HfSn3O6 (P4/mmm): the pressure required for a given lattice parameter c

What pressure brings the lattice parameter c of HfSn3O6 (P4/mmm) to 8.034 Å, within 0.005 Å? This was settled by calculations with PBEsol, using VASP. No runs can be made at settings other than 0, 2, 4 and 6 GPa.

First, a run at 0 GPa was made, giving 8.103 Å.

Because the result so far was too high and pressure usually shortens the lattice parameters, 4 GPa was chosen next. It gave 8.047 Å.

The last step went the right way but not far enough, so 6 GPa, further on, was run next. It gave 8.020 Å.

No setting was found that meets the tolerance. The target of 8.034 Å lies between the results for the neighbouring settings 4 GPa and 6 GPa, but neither is close enough. The closest is 4 GPa, with 8.047 Å. A straight line between the two results reaches the target at about 5.0 GPa.